**A wanted minimum direct gap among crystals that contain potassium: work so far**

The question is which of 12 crystals that contain potassium has a minimum direct gap of 2.2 eV, within 0.1 eV. I answer it by calculating the candidates one after another with HSE06@PBE in GPAW 26.7.0. I did not relax the structures in this step. They come from an earlier relaxation with r2SCAN.

Here is the mean atomic mass of every candidate, known in advance.

| candidate | structure | mean atomic mass (u) |
|---|---|---|
| KIF4 | I4/mcm | 40 |
| KZr2AlO6 | Amm2 | 34 |
| Rb2KAsF6 | Fm-3m | 40 |
| K2CO3 | P6_3/mmc | 23 |
| KBr | CsCl type | 60 |
| K3InCl6 | Fm-3m | 44 |
| K2Hg3Ge2S8 | C2 | 72 |
| K3LaBr6 | Fm-3m | 74 |
| K2Bi4S7 | C2/c | 88 |
| K2SnBr6 | Fm-3m | 75 |
| KI | rock salt | 83 |
| KSrGeO3F | P-6m2 | 38 |

I used a trend from earlier results for crystals that contain potassium. Those with a higher mean atomic mass mostly have a smaller minimum direct gap. Starting with KBr, I get 5.4 eV for the minimum direct gap. Above target, so the next candidate is K2Bi4S7, with a higher mean atomic mass of 88 u. It gives 2.2 eV. This crystal is the one that matches the target of 2.2 eV, so the search is complete.